The goal is an electronic permittivity of 4.32, within 0.09, among 9 crystals that contain nitrogen. The candidates are calculated one by one with r2SCAN+D3(BJ)-ATM in the unnamed plane-wave code. Before these calculations, all structures were relaxed with PBEsol. For each candidate, the band gap is known from earlier work, and the table below summarises it.

```
candidate	structure	band gap (eV)
HfSi4GeN8	Pm	3.4
GaN	wurtzite	2.3
HfNF	half-Heusler	4.4
MgSiN2	Pna2_1	4.7
Sc2InN3	P2_1/m	1.6
Ca2VN3	C2/c	2.0
Si2GeN4	Pm	4.2
AlN	wurtzite	4.8
Al2GaN3	Cmc2_1	4.0
```

To pick candidates, we rely on what earlier results for crystals that contain nitrogen show: those with a larger band gap mostly have a lower electronic permittivity. For Al2GaN3, the first candidate, the calculation yields 4.57. That is too high, so a crystal with a larger band gap is next: Si2GeN4, whose band gap is 4.2 eV. It gives 4.26. That matches the target of 4.32 closely enough, and this crystal is the one the search was after.